**Search over pressure for a target Fermi velocity of Al2FeRu (P4/mmm)**

Goal: a Fermi velocity of 3.57 ×10⁵ m/s (tolerance 0.01 ×10⁵ m/s) for Al2FeRu (P4/mmm), by adjusting the pressure. Method: PBE in VASP. Calculations can be carried out at 0, 2, 4 and 6 GPa and at no other setting.

The first run, at 0 GPa, gave 3.49 ×10⁵ m/s. Because the first result was too low at the extreme setting, only one side of the range is left to search. I took 4 GPa next and obtained 3.58 ×10⁵ m/s. The result lies within the tolerance of the target, so no further runs are needed. I estimate by interpolation that exactly 3.57 ×10⁵ m/s is reached at about 3.56 GPa.